The effective hole mass of 13 crystals of three elements is computed candidate by candidate at the PBE level in VASP 6.6.1 until a value of 1.9 mₑ within 0.1 mₑ is obtained.

Earlier calculations provide the minimum direct gap of every candidate, and these values are collected below.

\begin{tabular}{lrr}
\hline
candidate & structure & minimum direct gap (eV) \\
\hline
ScAlO3 & R-3c & 3.943 \\
Zn5SnS6 & P3m1 & 0.957 \\
Al4As3P & I-42m & 1.501 \\
CaTiO3 & cubic perovskite & 2.323 \\
InAlN2 & Pmn2\_1 & 0.997 \\
Cu3BiS3 & P2\_12\_12\_1 & 0.651 \\
Mg2Zn5O7 & R3m & 1.079 \\
SrTiO3 & P6\_3/mmc & 1.792 \\
Zr3Ge3N8 & R-3m & 1.513 \\
MgTiO3 & R3c & 3.573 \\
CoSbS & P2\_13 & 0.720 \\
Al2GaSb3 & Imm2 & 0.695 \\
Cd2Sb2O7 & C2/m & 1.393 \\
\hline
\end{tabular}

In previous results for crystals of three elements, the minimum direct gap and the effective hole mass tend to rise together, so a larger minimum direct gap is taken to indicate a larger effective hole mass when candidates are selected.

For Zr3Ge3N8, chosen as the starting candidate, the effective hole mass is found to be 0.7 mₑ. The result lies below the target, and the next candidate is therefore MgTiO3, whose minimum direct gap is larger at 3.573 eV. A value of 1.9 mₑ is obtained. With this value, the target of 1.9 mₑ is reached, and this crystal was taken as the answer after two runs.